An effective electron mass of 0.175 mₑ, within 0.008 mₑ, is the target for a search among 9 crystals that contain bismuth. Each candidate is calculated in turn with LDA in FLEUR. All structures had previously been relaxed using PBE+D3(BJ).

Listed below is the band gap of every candidate, as known from earlier calculations.

```
candidate          band gap (eV)
CuBiCl4 (C2/m)             0.610
BiIO (P4/nmm)              1.460
BiClO (P4/nmm)             2.515
LaBiTe2O (P4/nmm)          0.476
Bi2TeSeO (R3m)             0.675
Bi2SCl2O (P-4m2)           1.085
BiBrO (P4/nmm)             2.044
LiBiSO (P4/nmm)            1.464
Bi4TeSeS4 (Cm)             0.310
```

The choice is guided by earlier results for crystals that contain bismuth, in which a larger band gap mostly came with a larger effective electron mass. A value of 0.247 mₑ is calculated for the first candidate, LaBiTe2O. As the last value lies above the target, Bi4TeSeS4, with a smaller band gap of 0.310 eV, follows. It yields 0.174 mₑ. This result is close enough to 0.175 mₑ, and the crystal is taken as the one sought. In total, two runs were made.